### Crystals of space group C2/m that contain tin: screening by formation energy

Calculations with PBE+U in VASP are used to identify, among 12 crystals of space group C2/m that contain tin, a crystal with a formation energy of −0.654 eV/atom, within 0.090 eV/atom. Candidates are taken one at a time.

The candidates and their known mean atomic mass are listed below.

```
candidate    mean atomic mass (u)
NaFeSn2F11                  35.02
FeWSn2O6                    57.31
Gd2RuSn2                   130.60
MnAg2Sn2F14                 40.74
MnSn9O20                    48.11
Gd4Ni2Sn5                  121.81
FeSnAs2O8                   37.70
NiSnOF5                     36.05
Fe4Sn2O9F2                  37.81
MnSnPbO5                    57.61
Mn3Fe4SnO12                 34.94
NaMnSn2F11                  34.96
```

Among crystals of space group C2/m that contain tin, earlier calculations indicate that those with a higher mean atomic mass generally also have a higher formation energy, and the selection was made on this basis. The search begins with MnSnPbO5, which gives −1.604 eV/atom. The result lies below the target, so Gd4Ni2Sn5, whose mean atomic mass is higher at 121.81 u, is calculated next. It yields −0.647 eV/atom. This crystal is therefore the one sought.